Among 14 crystals that contain chlorine, we seek one whose band gap is 3.3 eV, to within 0.2 eV. Each candidate is calculated in turn with HSE06, using the unnamed plane-wave code. The geometries were not optimized anew: they had been relaxed beforehand with PBEsol. Each candidate's mean atomic mass is known already, and the table below lists it.

| candidate | structure | mean atomic mass (u) |
|---|---|---|
| Rb2SnCl6 | Fm-3m | 55.8 |
| Cs4HfGeCl12 | R-3m | 67.1 |
| Y2Cl3F3 | P-6m2 | 42.6 |
| SrBiClO2 | Cmcm | 72.8 |
| SrHgCl3 | R3c | 78.9 |
| In2AuCl3 | P-3m1 | 88.8 |
| K2Na3Cl5 | I4/mmm | 32.4 |
| TiCl2 | fluorite | 39.6 |
| Cs2CuBiCl6 | Fm-3m | 75.1 |
| LaBi2ClO4 | P4/mmm | 82.0 |
| NaLi2Sc3N3Cl3 | Cm | 26.7 |
| NbVAs2Cl2 | P2/m | 60.8 |
| Cs4GeSnCl12 | R-3m | 63.8 |
| Sc2Cl3F3 | P-6m2 | 31.7 |

The choice is guided by a tendency seen in earlier results for crystals that contain chlorine: a higher mean atomic mass mostly goes with a smaller band gap.

The search starts at Sc2Cl3F3, whose calculated band gap is 3.8 eV. The result exceeds the target. We therefore turn to TiCl2, whose mean atomic mass is higher at 39.6 u, and obtain 3.2 eV. The target is met by TiCl2, at 3.2 eV. In all, two runs were needed.